Among 11 crystals of space group Cmmm, the search looks for a formation energy of -0.56 eV/atom, allowing 0.09 eV/atom. Each candidate is calculated separately with PBE in VASP.

Previous calculations provide the following mean nearest-neighbour distance for the candidates.

| candidate | mean nearest-neighbour distance (Å) |
|---|---|
| TaW2O8 | 1.950 |
| Na2YTe2F | 2.740 |
| NbV3C4 | 2.101 |
| NbMo3 | 2.729 |
| AlCu2Pt | 2.587 |
| BaTaInSi2 | 2.762 |
| TiNbV2O8 | 1.961 |
| TaGa | 2.775 |
| NbVSi2 | 2.507 |
| TaFeS4 | 2.308 |
| NbMoSe4 | 2.536 |

Previous results on crystals of space group Cmmm indicate that the formation energy is mostly higher when the mean nearest-neighbour distance is larger. This trend directs the search.

First, NbVSi2 is calculated. Result: -0.30 eV/atom. This is too high, so the next candidate has a smaller mean nearest-neighbour distance: TaFeS4, with 2.308 Å. It gives -0.56 eV/atom. The search ends with this crystal.